At which pressure does the lattice parameter a of Mg2Si (antifluorite) reach 6.1705 Å, within 0.0100 Å? Calculations with PBEsol in Quantum ESPRESSO answer this. Only the settings 0, 2, 4 and 6 GPa are available for runs.

A first run at 4 GPa gives 6.1919 Å. The current result is too high. Because pressure usually shortens the lattice parameters, the search turned to 6 GPa, which gave 6.1374 Å. The search ends without a match. The settings 4 GPa and 6 GPa are neighbours, and the target of 6.1705 Å lies between their results. Neither result is within the tolerance. The closest is 4 GPa, with 6.1919 Å. A straight line between the two results reaches the target at about 4.8 GPa.